For CaTiO3 (cubic perovskite), the pressure giving a lattice parameter a of 3.81 Å, to within 0.01 Å, was sought through a series of calculations with LDA in CP2K 2026.2. At no setting other than 0, 4, 8, 12 and 16 GPa was a run possible.

At 8 GPa, the starting point, the result was 3.76 Å. The result up to this point was too low. Because pressure usually shortens the lattice parameters, the setting was changed to 0 GPa. This gave 3.81 Å. The result lay within the tolerance around the target of 3.81 Å, so no further run was made.